# Si2C3 (I-4m2): strain along [001] under uniaxial stress needed for a given volume per atom

At which strain along [001] under uniaxial stress does the volume per atom of Si2C3 (I-4m2) reach 9.40 Å³, within 0.01 Å³? PBEsol calculations in VASP answer this. The entries for this crystal cover -2.4, -1.2, 0, +1.2 and +2.4 % and no other settings.

First run: +2.4 %, giving 9.52 Å³. The current result is too high, and stretching a crystal usually gives it more volume. The search therefore moves to 0 %. This gives 9.40 Å³. This value is close enough to 9.40 Å³, so no further runs are needed. Total: two runs.